I looked for the share of Na replaced by Li that brings the volume per atom of Na (bcc) to 30.2 Å³, within 0.8 Å³, using PBEsol in GPAW and trying one setting after another. The settings open to us are 0, 37.5, 87.5 and 100 %, and no other values can be run.

To begin with I tried 0 %, which gave 36.3 Å³. With the first run at the very end of the range and its value too high, there was just one direction left to go. 87.5 % came next and gave 22.3 Å³. From a linear estimate based on the last two runs, the target should lie near 38 %, so I went to the nearest available setting, 37.5 %, and got 30.3 Å³. This run, at 37.5 %, gave 30.3 Å³, which is close enough to 30.2 Å³, and so three runs were enough.